The task: find, among 14 crystals that contain oxygen, a crystal whose volume per atom equals 14.99 Å³ to within 0.20 Å³. vdW-DF2 calculations in SIESTA handle one candidate at a time. We start from the known mean atomic mass of all candidates:

| candidate | structure | mean atomic mass (u) |
|---|---|---|
| NbVO4 | Cmmm | 34.64 |
| SnSiO4 | C222_1 | 35.13 |
| Sr2ZrRuO6 | Pmna | 46.35 |
| NiO2 | Fd-3m | 30.23 |
| MgZrO3 | Cm | 32.71 |
| Mg3Zn5O8 | Amm2 | 32.99 |
| AlInO3 | R3m | 37.96 |
| Sr2ZrTiO6 | Pmna | 41.03 |
| WSiO5 | I4mm | 41.70 |
| K2O | antifluorite | 31.40 |
| Mg3Zn5O8 | C2 | 32.99 |
| Hf8O13 | R-3 | 77.90 |
| SrZrO3 | Cm | 45.37 |
| LiNbO3 | R3c | 29.57 |

Earlier results for crystals that contain oxygen show that those with a higher mean atomic mass mostly have a larger volume per atom. We use this to guide the choice. The first candidate is AlInO3, and its volume per atom comes out as 11.90 Å³. We need a higher mean atomic mass and take Sr2ZrRuO6, with 46.35 u. It returns 14.16 Å³. Too low, so we turn to a higher mean atomic mass and pick Hf8O13 (77.90 u). The result is 14.95 Å³. With this the target 14.99 Å³ is reached, and this crystal is our answer. The search uses three runs.